Runs with PBEsol in VASP are used to find the biaxial strain in the (100) plane that brings the minimum direct gap of TaPO5 (C2/c) to 3.676 eV, within 0.005 eV. The choice is limited to -3.6, -2.4, -1.2 and 0 %, since runs are possible only there.

The search starts at 0 %, which gives 3.637 eV. Too low at the end of the range: the first run leaves only one side to search. Running -1.2 % next gives 3.675 eV. This meets the target of 3.676 eV within the tolerance after two runs.